Searching crystals that contain germanium for a target band gap

The question is which of 9 crystals that contain germanium has a band gap of 1.00 eV, within 0.04 eV. The band gap is calculated with PBEsol in SIESTA, one candidate at a time. The mean atomic mass is already known for each candidate. It is listed below.

| candidate | structure | mean atomic mass (u) |
|---|---|---|
| ZnGa2GeO6 | I4/m | 37 |
| Hf3GeO8 | P-4m2 | 61 |
| Mg2GeSe3 | P-3m1 | 60 |
| Ta2NbSi2Ge4 | C222 | 89 |
| Si3Ge4Sn | P-43m | 62 |
| GePb4C3 | Cm | 117 |
| Nb2MnGe | Ama2 | 78 |
| SiGeSn2 | Pmm2 | 85 |
| GeSn6C5 | R3 | 70 |

The choice of candidate relies on earlier results for crystals that contain germanium. In those results, the band gap is mostly smaller where the mean atomic mass is higher. For Si3Ge4Sn, the first candidate, the band gap is 0.25 eV. The last result is too low. A lower mean atomic mass should help, so Mg2GeSe3 (60 u) is calculated. It gives 1.01 eV. This crystal reaches 1.00 eV within the tolerance. The search stops here.